### Search over strain along [0001] under uniaxial stress for a prescribed band gap of ScAl3C3 (P6_3/mmc)

This search determines the strain along [0001] under uniaxial stress that brings the band gap of ScAl3C3 (P6_3/mmc) to 0.320 eV, within 0.007 eV. Calculations use r2SCAN and are performed in VASP. Runs are available only at the following settings: -1, -0.5, 0, +0.5 and +1 %.

The first run is made at 0 % and gives 0.282 eV. Since the value falls short of the target and a single point gives no slope, a run at +0.5 % follows. Result: 0.316 eV. The result agrees with the target of 0.320 eV within the tolerance. The search is complete after two runs.